The question addressed by these PBE calculations in VASP is at which pressure the density of NaS (P-62m) equals 2.050 g/cm³, within a tolerance of 0.007 g/cm³. Runs can be performed at 0, 0.5, 1 and 2 GPa, and at no settings in between.

The first run, at 0 GPa, gives 1.999 g/cm³.
At this point the result is too low. It is known that pressure raises the density. This points the search toward 1 GPa, where the value is 2.070 g/cm³.
A linear estimate from the last two results places the target near 0.72 GPa, so the next run is at 0.5 GPa, the closest available setting. It yields 2.035 g/cm³.
Both neighbouring settings, 0.5 GPa and 1 GPa, miss the tolerance, although the target of 2.050 g/cm³ lies between their results. The search therefore reports 0.5 GPa as the closest, with 2.035 g/cm³. Interpolating linearly between the two results gives an estimate of about 0.71 GPa.